Goal: an in-plane stress of 0.260 GPa (within 0.030 GPa) for FeC5O5 (C2/c), to be reached by adjusting the biaxial strain in the (001) plane. All runs used r2SCAN+D3(BJ) in the unnamed plane-wave code. Only the settings -2, -1, +1 and +2 % were available for runs.

Started at −1 %. Result: −0.166 GPa. The value so far was too low. Since more stretching needs more tensile stress, the next run used +2 %, on the side this pointed to, and gave 0.261 GPa. That met the target within the tolerance. The search was closed after two runs. An interpolation between the runs put the exact value of 0.260 GPa at about +1.99 %.